LaCuO2 (R-3m): pressure needed for a given volume per atom

The pressure is sought at which the volume per atom of LaCuO2 (R-3m) comes to 16.95 Å³, to within 0.10 Å³. Runs use r2SCAN with VASP. The answer is limited to the computed settings, which are 0, 4, 8 and 16 GPa.

The search begins at 16 GPa with a result of 16.10 Å³. The current result is too low, and pressure lowers the volume per atom. The search therefore moves to 4 GPa. This gives 17.47 Å³. Drawing a straight line through the last two runs puts the target near 8.6 GPa. The closest available setting is 8 GPa, which gives 16.95 Å³. This is within the tolerance of the target, and the search ends after three runs.

All runs described above are listed below in the order in which they were made.

| pressure (GPa) | volume per atom (Å³) |
|---|---|
| 16 | 16.10 |
| 4 | 17.47 |
| 8 | 16.95 |